The aim here is to find the share of Al replaced by Ga that gives AlIn3N4 (P3m1) a lattice parameter a of 3.461 Å, within 0.002 Å. All runs use PET-OMat-S, in UPET. Runs are available only at 0, 33.3, 66.7 and 100 %.

The search starts at 33.3 %. This gives 3.472 Å.

The result is too high, but one run cannot show which way to move. A second run at 100 % gives 3.492 Å.

The result is further from the target than before. The search turns to 0 %, on the other side. It gives 3.461 Å.

With this, the target is reached. Three runs were needed in total.

The table that follows summarises the runs. Their order is the order of calculation.

```
share replaced (%),a (Å)
33.3,3.472
100,3.492
0,3.461
```